# A search over the strain along [010] under uniaxial stress for a given band gap of Al2Ga4As3P3 (Cm)

For Al2Ga4As3P3 (Cm), the question was which strain along [010] under uniaxial stress would bring the band gap to 0.89 eV, within 0.01 eV. Runs with PBE+D3(BJ) in GPAW 26.7.0 were made to settle it. All crystal structures had been relaxed beforehand with PBE. Calculations were limited to the settings 0, +1, +2 and +3 %.

A first run was made at 0 %. It gave 1.02 eV. With the first run at the end of the available range and its result too high, every remaining candidate lay on one side. We took +2 % next and obtained 0.89 eV. This fell within the tolerance, so the search was complete after two runs.